RbV2SbO6 (I-42m): determination of the pressure that yields a target lattice parameter a

The pressure at which the lattice parameter a of RbV2SbO6 (I-42m) equals 5.3407 Å within 0.0060 Å is sought. Calculations are carried out with r2SCAN in VASP 6.6.1. No setting other than 0, 3, 6 and 9 GPa can be used in a run.

Starting at 0 GPa, the first result is 5.4212 Å.

The value obtained so far is too high. Since pressure usually shortens the lattice parameters, the next run is made with 6 GPa, which gives 5.3576 Å.

The last two runs are joined by a straight line, which meets the target at roughly 7.6 GPa. A run at 9 GPa, the nearest available setting, yields 5.3295 Å.

The search is closed without a setting that meets the tolerance. For 6 GPa and 9 GPa, neighbouring settings, the results enclose the target of 5.3407 Å, but both miss it by more than allowed. 9 GPa gives the closer result, 5.3295 Å. From a linear fit through the two results, about 7.8 GPa is estimated for the target.